Target: a lattice parameter b of 3.94 Å (within 0.01 Å) for GaIn4P5 (R3m). The share of In replaced by Al is varied and each setting is calculated with GFN1-xTB in tblite 0.8.0. The answer is limited to the computed settings, which are 0, 50, 87.5 and 100 %.

A first calculation at 50 % yields 4.05 Å.

This is too high, and one run does not show which way to go, so a second run is made at 100 %. It gives 3.94 Å.

This is within the tolerance of the target, and the search ends after two runs.